## Required share of Ge replaced by C for a given density of SiGe (Pm)

I need the share of Ge replaced by C at which SiGe (Pm) has a density of 3.73 g/cm³, with a tolerance of 0.02 g/cm³. To find it I ran PBE calculations in GPAW at several settings. My runs are limited to 0, 12.5, 50, 87.5 and 100 %.

Starting point: 87.5 %, with a result of 3.26 g/cm³. That is too low, and one run does not tell me which direction to go, so I tried 12.5 % next. It gives 3.77 g/cm³. The target lies between the results at 12.5 % and 87.5 %, so I ran 50 % next. It gives 3.72 g/cm³. That meets the target within tolerance. I ended the search after three runs. For exactly 3.73 g/cm³, interpolation between the runs gives roughly 42.5 %.